The goal is to find the number of layers that brings the ionisation energy of InS (P6_3/mmc) to 6.130 eV, with a tolerance of 0.020 eV. Each run is a PBE+D3(BJ) calculation in VASP. The settings you can choose from are 1, 2, 3 and 4 layers, and nothing in between can be run.

Our first run is at 3 layers. The result is 5.979 eV. This value is below the target. With only one point, the direction is not yet clear, so we try 2 layers next and get 6.116 eV. This is within the tolerance, so the search ends here.